NiCu3 (Cmmm): adjusting biaxial strain in the (100) plane to reach a set strain normal to the plane

Runs with EAM in LAMMPS 22 Jul 2025 search for the biaxial strain in the (100) plane that brings the strain normal to the plane of NiCu3 (Cmmm) to 0.9 %, within 0.2 %. Runs are possible only at -2.4, -1.2, +1.2 and +2.4 %.

Run one: +2.4 %, giving −1.6 %.

Because a crystal that is stretched in a plane usually gets thinner across it, a value that is too low calls for a move toward +1.2 %. There the result is −0.9 %.

A straight line through the last two runs reaches the target near −1.9 %. The nearest available setting is −2.4 %, which gives 2.2 %.

The last two results, joined by a straight line, point to about −0.9 %. At −1.2 %, the closest setting, the value is 1.0 %.

Close enough to 0.9 %. The search stops after four runs.